**Matching a required mean nearest-neighbour distance of RhRe (P4/mmm) through the strain along [110] under uniaxial stress**

I wanted to know at which strain along [110] under uniaxial stress the mean nearest-neighbour distance of RhRe (P4/mmm) would come to 2.6710 Å, within 0.0010 Å. This was worked out with PET-OMAD-S calculations in UPET. Calculations could be done only for the settings -1, 0, +1 and +2 %, and no values between or beyond these were available.

The first run, at +2 %, gave 2.6795 Å.

At this point the value was too high. From physics, stretching a crystal usually moves its atoms apart. Following this, 0 % was run next and gave 2.6643 Å.

A linear estimate from the last two runs put the target at about +0.9 %. The closest setting available was +1 %, and the run there gave 2.6717 Å.

As this was close enough to 2.6710 Å, the search was finished.